The question was which of 14 crystals that contain carbon had a Young's modulus of 324.20 GPa, within 20.00 GPa. The Young's modulus was calculated for one candidate at a time with MACE-MPA-0 in MACE 0.3.16. The volume per atom of each candidate, known from earlier calculations, was as follows.

| candidate | structure | volume per atom (Å³) |
|---|---|---|
| Ti6CN5 | C2/m | 9.58 |
| Mn6InAuC2 | P4/mmm | 12.61 |
| Zr3VCN3 | Amm2 | 11.55 |
| Si2SnCO8 | C2 | 12.64 |
| Si2Ge4Sn3C | Cm | 23.25 |
| Ta4GeSnC4 | P3m1 | 15.63 |
| ZrTa7C8 | I4/mmm | 11.37 |
| Si8GeSn2C5 | Cm | 15.79 |
| Si4SnC | Cm | 19.75 |
| TaNb7C8 | Fmm2 | 11.76 |
| TaNb4VC2N4 | Cm | 10.83 |
| SiGe3C4 | Pm-3m | 10.42 |
| Si3GeC | R3m | 16.70 |
| Nb4AlCdC2 | P-6m2 | 15.49 |

The choice of candidates followed earlier results for crystals that contain carbon, in which a larger volume per atom mostly came with a lower Young's modulus. The search began with Si2Ge4Sn3C, which gave 71.51 GPa. Since the value fell short of the target, the next candidate was Si3GeC, with a smaller volume per atom of 16.70 Å³. Its result was 104.72 GPa. A candidate with a smaller volume per atom was needed because the result was too low. ZrTa7C8, with 11.37 Å³, gave 548.83 GPa. The straight line through the last two points reached the target at a volume per atom near 14.07 Å³. The next candidate was therefore Nb4AlCdC2, whose volume per atom is 15.49 Å³. It gave 183.77 GPa. A straight line through the last two results put the target at a volume per atom of about 13.91 Å³. Of the remaining candidates, Si2SnCO8 came nearest, at 12.64 Å³, and it gave 69.59 GPa. The value for Si2SnCO8 ran against the rule of thumb. The volume per atom was therefore not the only factor. Since the value fell short of the target, the next candidate was Zr3VCN3, with a smaller volume per atom of 11.55 Å³. Its result was 307.64 GPa. With this result the crystal sought was found, and no further candidates were calculated.